# Finding a crystal with a given volume per atom among crystals that contain bromine

Which of 11 crystals that contain bromine has a volume per atom of 19.98 Å³, within 0.80 Å³? We calculate the volume per atom with SevenNet-0 in SevenNet, one candidate at a time. The table below lists the mean atomic mass of each candidate, which is already known.

```
candidate            mean atomic mass (u)
Y4Br3ClO4 (I4mm)                    57.90
RbCdBr3 (P6_3mc)                    87.52
CsRb2Sn3Br9 (P-3m1)                 91.94
SrAgSBr (P4/nmm)                    76.86
Cs4HBr2F (Cmmm)                     88.93
Rb2SrSnBr6 (P2_1/c)                 85.67
Rb2IBr (P4/mmm)                     94.44
Li4H3BrO3 (P2_1/m)                  14.43
In2Ag4BrCl5 (P3m1)                  76.52
Mg2PBr (P-6m2)                      39.87
Li5Br4F (I4/mmm)                    37.33
```

To choose the next candidate, we use a trend seen in earlier results for crystals that contain bromine: those with a higher mean atomic mass mostly have a larger volume per atom. Starting with Cs4HBr2F, we get a volume per atom of 40.13 Å³. The result is above the target. We therefore pick a crystal with a lower mean atomic mass, Li5Br4F (37.33 u), and get 20.19 Å³. We are within the tolerance now, so the search stops here with this crystal after two runs.